At which thickness of a hydrogen-capped film with (110) faces does the minimum direct gap of SiGe (zinc blende) equal 2.929 eV, within 0.060 eV? The question is answered by HSE06 calculations in VASP 6.6.1. The structures used here had been relaxed previously with a separate method, PBEsol. Runs are restricted to the settings 3.9, 5.9, 7.9 and 9.8 Å.

At 5.9 Å, the first run yields 2.217 eV. With the value too low and the trend unknown, the next run is placed at 3.9 Å, giving 2.916 eV. As this is within the tolerance of the target value, no further runs were made. The search required two runs.